Our target is a volume per atom of 14.04 Å³ for NiPd2PtSi4 (Pm), within 0.02 Å³. We vary the biaxial strain in the (001) plane and calculate each setting with LDA in VASP. The answer has to come from a fixed set of settings, because runs are possible only at -2, -1, 0, +1 and +2 %.

The first run, at 0 %, gives 13.79 Å³. So far the result is too low. We know that stretching a crystal usually gives it more volume. This points us to +1 %, and the run there gives 13.92 Å³.

A linear estimate from the last two runs points to about +1.9 %. We run at +2 %, the closest setting we have, and get 14.05 Å³. The result matches 14.04 Å³ within the tolerance, which ends the search.